We are given 11 crystals that contain lead. We look for one whose maximum zone-centre phonon frequency without LO shift equals 321.08 cm⁻¹ to within 10.00 cm⁻¹. Each candidate is calculated separately with PET-OMAD-S in UPET.

Earlier calculations provide one number per candidate, the mean nearest-neighbour distance. The table shows them.

| candidate | mean nearest-neighbour distance (Å) |
|---|---|
| SiPbP2 (I-42d) | 2.4152 |
| MgPtPb (Imma) | 2.7580 |
| Cs2PbI5Br (I4mm) | 3.1661 |
| PtPbTeSe (R3m) | 2.7490 |
| PbBi2Te4 (I-4m2) | 3.1036 |
| MgSnPbS3 (I4mm) | 2.5979 |
| La2Cu2SnPb (P-6m2) | 2.8815 |
| PbClF (half-Heusler) | 2.8135 |
| Na2PbPBr (Cmmm) | 2.8305 |
| CsLiPb2Br6 (P4/mmm) | 3.1474 |
| Ge2SnPb2C (I-4m2) | 2.5064 |

Among crystals that contain lead, a larger mean nearest-neighbour distance mostly goes with a lower maximum zone-centre phonon frequency without LO shift. This is known from earlier results. It helps us choose the next candidate.

1. We start with MgPtPb. The calculation gives 297.65 cm⁻¹.
2. We are below the target. We therefore move to a smaller mean nearest-neighbour distance. The candidate PtPbTeSe has 2.7490 Å and gives 173.38 cm⁻¹.
3. With PtPbTeSe, the search took a step backwards. The mean nearest-neighbour distance is evidently not the only influence. We keep searching. We are below the target. We therefore move to a smaller mean nearest-neighbour distance. The candidate SiPbP2 has 2.4152 Å and gives 486.49 cm⁻¹.
4. A linear estimate from the last two results suggests a mean nearest-neighbour distance of about 2.5915 Å. Among those left, MgSnPbS3 is nearest, at 2.5979 Å. Its result is 324.26 cm⁻¹.

The value matches the target within the tolerance. This crystal is the one sought, found after four runs.